The target was a minimum direct gap of 4.82 eV, within 0.20 eV, among 9 crystals that contain magnesium. Calculations used HSE06 in VASP 6.6.1, one candidate at a time. Before these calculations, the structures were relaxed with PBEsol.

Each candidate's mean atomic mass was available in advance and is tabulated here.

| candidate | structure | mean atomic mass (u) |
|---|---|---|
| MgCdC2O6 | R-3 | 26 |
| Mg2CdHgTe4 | Cm | 109 |
| CaMgZn4As4 | P2/m | 63 |
| CaMg2Sb2 | P-3m1 | 66 |
| Mg2SnS3 | P-3m1 | 44 |
| BaMg2O3 | Immm | 39 |
| MgHf2ZnO6 | R3 | 54 |
| MgF2 | rutile | 21 |
| MgZnSe2 | P6_3mc | 62 |

Earlier results for crystals that contain magnesium showed that those with a higher mean atomic mass mostly had a smaller minimum direct gap. This trend guided the choice of candidates.

1. First, Mg2CdHgTe4 was calculated. Its minimum direct gap came out as 1.81 eV.
2. Below target, so the search moved to a lower mean atomic mass: CaMg2Sb2 (66 u) gave 2.02 eV.
3. The result lay below the target. The next candidate, BaMg2O3, had a lower mean atomic mass (39 u) and gave 4.92 eV.

With this result inside the tolerance, the crystal was identified and no further candidates were examined. The search used three runs.